# Locating a desired Young's modulus among crystals that contain zinc

Here the aim was a Young's modulus of 64.90 GPa, within 7.00 GPa, among 17 crystals that contain zinc. Each candidate was calculated in turn at the SevenNet-l3i5 level in SevenNet. As a starting point, the following table gives the mean nearest-neighbour distance of each candidate from earlier calculations.

| candidate | mean nearest-neighbour distance (Å) |
|---|---|
| MgZn2CuO4 (P3m1) | 1.984 |
| ScZn2Al2InO8 (Pm) | 1.955 |
| Zn2SeS (P-4m2) | 2.402 |
| Mn4ZnCdS8 (F-43m) | 2.347 |
| Mg5ZnSe6 (R3) | 2.551 |
| MgZn5Cd2O8 (Pm) | 2.021 |
| Mg2ZnCdS4 (P4/mmm) | 2.646 |
| ZnCd3Te2SeS (Pm) | 2.601 |
| ZnTe (zinc blende) | 2.679 |
| Mg3ZnO4 (Pm-3m) | 2.139 |
| ZnHgAsBr (P3m1) | 2.595 |
| Zn2Cd2Te2SeS (Amm2) | 2.556 |
| SrZnAlSi2 (P3m1) | 2.653 |
| MgSc2ZnAl2O8 (Imm2) | 1.976 |
| MgZn3F8 (Immm) | 2.035 |
| Zn7HgSe8 (Pm) | 2.500 |
| Mg8ZnCdO10 (R-3m) | 2.140 |

Guided by earlier results for crystals that contain zinc, candidates were chosen on the basis that a larger mean nearest-neighbour distance mostly goes with a lower Young's modulus among them. For SrZnAlSi2, the first candidate, the calculated Young's modulus is 54.55 GPa. With the value below the target, we turned to ZnCd3Te2SeS, whose mean nearest-neighbour distance is smaller at 2.601 Å, giving 39.43 GPa. This step, to ZnCd3Te2SeS, went against the rule of thumb, indicating that the mean nearest-neighbour distance alone does not decide. The search was continued. Being too low, the value calls for a smaller mean nearest-neighbour distance. For Zn7HgSe8, with 2.500 Å, the result is 51.79 GPa. Assuming a linear relation between the last two points, the target corresponds to a mean nearest-neighbour distance of roughly 2.393 Å. Among the candidates left, Zn2SeS is closest at 2.402 Å, and it yields 67.69 GPa. This crystal is therefore the one sought, and the search ended after four runs.